At what thickness of a film with (110) faces does CdTe (zinc blende) have an electron affinity of 3.66 eV, within 0.02 eV? Calculations with revPBE+D3 in GPAW answer this. The crystal structures had been relaxed with PBEsol before these calculations. Runs exist for 6.9, 9.2, 11.5 and 13.8 Å only.

A first calculation at 6.9 Å returns 3.43 eV. Too low a value at the very first setting, which lies at one end of the range, leaves settings on one side only. Of these, 9.2 Å is tried next and gives 3.54 eV. The direction was right but the step too small. At 11.5 Å, further on, the result is 3.65 eV. With that, the result lies within the tolerance, and the search stops after three runs.

For reference, the runs appear here in the order in which they were made.

| thickness (Å) | electron affinity (eV) |
|---|---|
| 6.9 | 3.43 |
| 9.2 | 3.54 |
| 11.5 | 3.65 |